We looked for a crystal among 13 crystals that contain sulfur whose effective electron mass is 0.7 mₑ, within 0.1 mₑ, calculating one candidate at a time using HSE06+D3 in VASP. The table lists the band gap of the candidates, as obtained in earlier calculations.

```
candidate	structure	band gap (eV)
H2C10SO2F4	P-1	4.126
WS2	R3m	1.718
InSbS	Pm	1.484
H12C11S	P-1	3.544
SO2	Aea2	4.542
H5C5SN3	P-1	3.091
H4CSN2	P-42_1m	4.942
InS	R-3m	1.726
La2Te2S	R-3m	1.699
Bi3Sb3Te3Se4S2	P1	1.180
TiS3	P2_1/m	1.052
Bi4Sb2Te3Se4S2	P-1	1.281
SiS2	CdI2 type	2.260
```

Earlier data on crystals that contain sulfur point the way here. Those with a larger band gap mostly show a larger effective electron mass. The first candidate is H2C10SO2F4, whose effective electron mass comes out at 1.0 mₑ. Since the value is too high, the next candidate should have a smaller band gap. That is H12C11S, at 3.544 eV, and it yields 4.2 mₑ. The result for H12C11S moved away from the target, against the rule of thumb, so the band gap is not all that matters. The search continues. Since the value is too high, the next candidate should have a smaller band gap. That is TiS3, at 1.052 eV, and it yields 0.7 mₑ. That matches the target of 0.7 mₑ, and the search ends with this crystal.